The question is at which biaxial strain in the (010) plane the mean nearest-neighbour distance of LiNbO3 (C2/m) reaches 1.9660 Å, within 0.0007 Å. Calculations with PBE in Quantum ESPRESSO answer it. Calculations are available only at -2.25, -1.5, -0.75 and 0 %, so the answer must be chosen from these settings.

In the first run, at 0 %, the value obtained is 1.9730 Å. Because stretching a crystal usually moves its atoms apart, a value that is too high calls for a move to -0.75 %. That setting gives 1.9726 Å. The last step went the right way but not far enough, so the next run goes further, to -1.5 %. It gives 1.9664 Å. This agrees with the target of 1.9660 Å within the tolerance, so the search ends after three runs.